## ScZnAlO4 (R3m): which biaxial strain in the (0001) plane gave the density we were after

The question was at which biaxial strain in the (0001) plane the density of ScZnAlO4 (R3m) would reach 4.42 g/cm³, within 0.01 g/cm³, and we answered it with PET-OMat-S calculations in UPET 0.3.1. Only the settings -3.6, -2.4, -1.2 and 0 % are admissible for the calculations.

Our first try was at 0 %, which came out at 4.29 g/cm³.

Since stretching a crystal usually lowers its density, and our value was too low, we went to -2.4 % next. It came out at 4.41 g/cm³.

That was within the tolerance, so we stopped there.